## Finding a crystal with a given density among crystals of space group R3m that contain oxygen

Among 8 crystals of space group R3m that contain oxygen, the one with a density of 6.11 g/cm³ is to be found, to within 0.10 g/cm³. The candidates are calculated one at a time in CP2K with PBE+D4.

The table below gives the known mean atomic mass of all candidates.

```
candidate	mean atomic mass (u)
As2Te2O	84.2
AlGaO3	28.9
GaInO2	54.1
ZnCdO2	52.4
CuSbSeO	70.1
Al2O3	20.4
MgZnO2	30.4
KBrO3	33.4
```

For crystals of space group R3m that contain oxygen, the mean atomic mass and the density have mostly risen together in earlier results: a higher mean atomic mass went with a higher density. The next candidate is chosen on this basis. A value of 5.79 g/cm³ is obtained for GaInO2, the first candidate. The result lies below the target. For this reason CuSbSeO is taken next, as its mean atomic mass is higher (70.1 u). A value of 6.16 g/cm³ is obtained. Since the result is close enough to the target, 6.11 g/cm³, this crystal is taken as the answer.